### Searching among crystals that contain calcium for a target minimum direct gap

The task is to find which of 10 crystals that contain calcium has a minimum direct gap of 7.01 eV, within 0.30 eV. The minimum direct gap is calculated one candidate at a time with HSEsol in VASP 6.6.1. The crystal structures themselves had been relaxed beforehand with a different method, PBEsol.

Before starting, we already had the mean atomic mass for all candidates, given in the following table.

```
candidate  structure  mean atomic mass (u)
CaClF         P4/nmm                  31.5
Ca2AsI          R-3m                  70.5
CaCl2       fluorite                  37.0
Ca3SnO         Pm-3m                  51.0
CaTiO3           R3m                  27.2
CaF2            Pnma                  26.0
SrCaTi2O6       Cmcm                  31.9
BaCaTi2O6       Cmcm                  36.9
CaZrAl2O6     P4/mmm                  28.1
Ca3BiP         Pm-3m                  72.0
```

The choice is guided by earlier results for crystals that contain calcium: in those, a higher mean atomic mass mostly came with a smaller minimum direct gap.

Starting with Ca3BiP, the calculated minimum direct gap is 0.62 eV. That is too low, so the next candidate should have a lower mean atomic mass: CaClF, with a mean atomic mass of 31.5 u. It gives 7.13 eV. This is close enough to the target of 7.01 eV, so the search ends here, after two runs.